Biaxial strain in the (100) plane as a control on the minimum direct gap of GaIn3S4 (Cm)

My aim in this section is to find the biaxial strain in the (100) plane at which GaIn3S4 (Cm) attains a minimum direct gap of 2.171 eV, to within 0.040 eV. The calculations were done with HSE06+D3(BJ), using VASP. The atomic positions and cell shapes are those obtained by an earlier relaxation with r2SCAN+D3(BJ). Calculations are available only at the following settings: -2, -1, 0, +1 and +2 %.

A first calculation at 0 % yields 1.751 eV. Being below the target, this result calls for a second run to establish the direction. At +1 % I obtain 1.540 eV. From the last two runs, a linear estimate puts the target at roughly −2.0 %. At −2 %, the nearest available setting, the result is 2.169 eV. This lies within the tolerance of the target, so I end the search here, after three runs.